## Finding the biaxial strain in the (001) plane that gives Al5GaAs2P4 (Cm) a target volume per atom

We search for the biaxial strain in the (001) plane that brings the volume per atom of Al5GaAs2P4 (Cm) to 20.85 Å³ ± 0.05 Å³. All runs use PBEsol in VASP. Runs are possible only at -2, -1, 0, +1 and +2 %.

A first calculation at 0 % yields 21.20 Å³. The last result is too high, and stretching a crystal usually gives it more volume. The next setting is -1 %. It yields 20.95 Å³. The last step went the right way but not far enough. The next run is at -2 %. It gives 20.69 Å³. -2 % and -1 % are neighbours, and the target of 20.85 Å³ falls between their results. Neither is within the tolerance. No setting meets the target. The nearest result is 20.95 Å³, from -1 %. Linear interpolation puts the target at about -1.4 %.

Runs, in the order they were made:

```
strain (%)  volume per atom (Å³)
0                          21.20
-1                         20.95
-2                         20.69
```